The task is to find which of 10 films that contain hafnium has an ionisation energy of 3.80 eV, within 0.10 eV. We calculate the ionisation energy for one candidate at a time with LDA in SIESTA.

The table below lists the band gap of each candidate, taken from earlier calculations.

```
candidate       crystal structure                    film  band gap (eV)
HfSiO4(110)              I4_1/amd                   7.0 Å            4.3
HfSO(001)                   P2_13                  11.3 Å            1.9
ZrHfO4(100)                  Pmmn                   3.5 Å            3.6
HfTiO4(100)                 I-4m2                   5.8 Å            2.5
Hf3V2O10(001)                   –   8 Å, V at the surface            0.4
ZrHf3O8(010)                 Cmmm                  10.4 Å            2.7
Hf3Ta2O10(001)                  –  8 Å, Ta at the surface            0.3
HfWO4(100)                 P4/nmm                   3.5 Å            0.2
Hf2Sn3O10(110)                  –  7 Å, Hf at the surface            1.6
Zr2HfO6(010)                    –  8 Å, Hf at the surface            2.3
```

The choice is guided by what earlier results show for films that contain hafnium: where the band gap is larger, the ionisation energy is mostly higher as well.

1. Our first candidate, HfSiO4(110), gives an ionisation energy of 8.04 eV.
2. Too high. We pick Hf3Ta2O10(001), whose band gap is smaller at 0.3 eV, and obtain 3.61 eV.
3. The last two results give a linear estimate of about 0.5 eV for the band gap. Of the crystals still left, Hf3V2O10(001) is closest at 0.4 eV. Its result is 4.76 eV.

After three runs, the search ends without a match. Going by the results so far and the rule we used to choose candidates, the crystal we want should have a band gap between 0.3 eV and 0.4 eV, but none of the untried candidates falls in that range. The closest result was the one for Hf3Ta2O10(001), at 3.61 eV.